A screen of crystals that contain silver for a target transverse speed of sound

Using MACE-MPA-0 in MACE 0.3.16, we went through 11 crystals that contain silver one candidate at a time, looking for one with a transverse speed of sound of 1.2 km/s, within 0.1 km/s. For guidance we list the known mean atomic mass of each candidate:

| candidate | structure | mean atomic mass (u) |
|---|---|---|
| In3AgSe2N2 | P-4m2 | 79.8 |
| CuAgAsS3 | Cc | 57.1 |
| Cu2Ag3 | P4/nmm | 90.1 |
| MnAl2Ag | P4/mmm | 54.2 |
| LiTa2AgO6 | R-3 | 57.3 |
| AlInAg2Se4 | Aem2 | 84.2 |
| Ag8SbAs3 | Amm2 | 100.8 |
| AgBiO2 | R-3m | 87.2 |
| TiTaCu2Ag | I4mm | 92.8 |
| AgSnBO4 | I-4 | 43.1 |
| Al2Ag2Se3S | C2 | 67.3 |

In earlier results for crystals that contain silver, candidates with a higher mean atomic mass mostly had a lower transverse speed of sound, so we let the mean atomic mass steer the search.

For AgSnBO4, the first candidate, we obtain 1.9 km/s.

This is too high, so we turn to a crystal with a higher mean atomic mass: Al2Ag2Se3S, whose mean atomic mass is 67.3 u. It gives 1.9 km/s.

The value lies above the target, so we move to Cu2Ag3, whose higher mean atomic mass of 90.1 u should help. It gives 1.7 km/s.

Since the value is too high, the next candidate should have a higher mean atomic mass. We chose Ag8SbAs3, with 100.8 u, and found 1.2 km/s.

That result lies within the tolerance, which makes this crystal the one sought. The search took four runs in total.